Out of 11 crystals that contain lead, I looked for one with a maximum zone-centre phonon frequency without LO shift of 699.5 cm⁻¹, within 20.0 cm⁻¹. Each candidate was calculated in turn using MACE-MPA-0 in MACE. Earlier calculations give the volume per atom for every candidate, as shown in the following table.

| candidate | structure | volume per atom (Å³) |
|---|---|---|
| Ge4SnPb3 | Pmm2 | 31.250 |
| Sc2ZrPbO6 | R32 | 13.152 |
| SrZrHfPbO6 | I-4 | 14.307 |
| Si2GePbO8 | P3m1 | 21.311 |
| Pb6TeSe4S | P-6m2 | 37.697 |
| Mg10CdPb | P-62m | 23.154 |
| LiPb2IO6 | Fm-3m | 13.282 |
| CaSn2PbO6 | I-42m | 13.446 |
| Pb5Te4Se | R-3m | 34.332 |
| Pt4GePb | P-6m2 | 17.253 |
| CaTi2PbO6 | I-42m | 12.068 |

For crystals that contain lead, earlier results suggest that a larger volume per atom usually goes with a lower maximum zone-centre phonon frequency without LO shift. This trend helped to decide which candidate to try next. The first candidate is Mg10CdPb, and its maximum zone-centre phonon frequency without LO shift comes out as 223.4 cm⁻¹. The value is below the target, so the next candidate has a smaller volume per atom. This is CaTi2PbO6 (12.068 Å³), which gives 777.0 cm⁻¹. The last two results give a linear estimate of about 13.620 Å³ for the volume per atom. Among those left, CaSn2PbO6 comes nearest at 13.446 Å³, and its result is 689.0 cm⁻¹. This is within the tolerance, so this crystal is the one that was being looked for.